Here the target is a formation energy of -1.95 eV/atom, within 0.10 eV/atom. There are 11 crystals that contain calcium to choose from. We work through them one at a time with MACE-MPA-0 in MACE 0.3.16.

Earlier calculations give the volume per atom of each candidate. They are listed below.

```
candidate    structure  volume per atom (Å³)
Ca3Zr3In2C2      P-4m2                 21.48
CaTiCd4Sb4        P2/m                 27.12
Ca3VAs2C         P-6m2                 21.87
CaRuSO2         P4/mmm                 15.73
Ca2TaBiO6         I4/m                 14.56
SrCaTi2O6        I-42m                 11.88
Ca2SnPbO6         Pmm2                 15.82
Ca4SnAs           I4mm                 30.31
Ba7CaZr8O24      Pm-3m                 15.29
Ca2LiReO6        Fm-3m                 11.65
CaMg              Imma                 31.84
```

Among crystals that contain calcium, a larger volume per atom mostly goes with a higher formation energy. We use this to choose the next candidate.

The first candidate is Ca2LiReO6. Its formation energy comes out at -2.38 eV/atom. That is too low. So we pick a crystal with a larger volume per atom: Ca2TaBiO6, whose volume per atom is 14.56 Å³. It gives -2.60 eV/atom. Ca2TaBiO6 does not follow the rule of thumb. Its result is further from the target. Other things besides the volume per atom matter, so we press on. A larger volume per atom should bring the value up. So we try Ca2SnPbO6, at 15.82 Å³. The result is -2.01 eV/atom. This crystal meets the target of -1.95 eV/atom. The search is complete.